### The density of Zr2HfTiO8 (Pmm2) as a function of pressure

This search seeks the pressure for which Zr2HfTiO8 (Pmm2) has a density of 7.256 g/cm³, with a tolerance of 0.020 g/cm³. Each run is an LDA calculation performed in GPAW. Calculations are available only at the following settings: 0, 2.5, 5 and 10 GPa.

At 0 GPa, the initial calculation yields 7.162 g/cm³. The result up to this point is too low. Given that pressure raises the density, the setting 5 GPa is examined next. It gives 7.334 g/cm³.

A straight line through the last two results reaches the target at about 2.7 GPa. The nearest available setting, 2.5 GPa, gives 7.252 g/cm³. The target of 7.256 g/cm³ is thereby met within the tolerance, and the search stops here.